## SnS2 (Fd-3m): adjusting the shear strain between [001] and [110] to set the minimum direct gap

To find the shear strain between [001] and [110] at which SnS2 (Fd-3m) has a minimum direct gap of 1.862 eV (within 0.008 eV), I ran HLE16 calculations in VASP 6.6.1. All geometries come from an earlier relaxation with HSE06. Only 0, +1.2, +2.4 and +3.6 % are available as settings for the runs.

The first run is at 0 % and gives 1.957 eV. The first result, taken at the outermost setting, exceeded the target. The search can only move one way from there, so +1.2 % followed, giving 1.918 eV.

Linearly, the last two runs point to about +2.9 %. The nearest setting is +2.4 %, and the calculation there gives 1.864 eV. That is within the tolerance, so the search stops here.